### V2GaO4 (spinel): strain normal to the plane against biaxial strain in the (110) plane

This search varies the biaxial strain in the (110) plane for V2GaO4 (spinel). The target is a strain normal to the plane of -2.39 %, give or take 0.20 %. The calculations use LDA in VASP. Calculations can be done for -2, -1, +1 and +2 % and for no other setting.

At -1 %, the first run yields 1.27 %.

The value so far is too high. We know that a crystal that is stretched in a plane usually gets thinner across it. This points to +1 % as the next setting. It gives -1.24 %.

A straight line through the two latest points suggests +1.9 %. Running at +2 %, as close as the settings allow, gives -2.44 %.

This falls within the tolerance of the target value, -2.39 %. The search ends after three runs.